For TiTaNbCo9 (P4mm), the biaxial strain in the (100) plane was sought at which the volume per atom equalled 11.893 Å³ to within 0.020 Å³. The volume per atom was calculated with PBE using VASP. Only the settings -1.6, -0.8, 0, +0.8 and +1.6 % were accessible to the calculations.

The search began at 0 %, where the result was 11.784 Å³. The current value was too low, and because stretching a crystal usually gives it more volume, the search turned to the side this implied. At +1.6 % the result was 11.978 Å³. From a linear estimate based on the last two runs, the target was expected at about +0.90 %. The next run, at +0.8 %, gave 11.881 Å³. This met the target of 11.893 Å³ within the tolerance, and no further runs were made.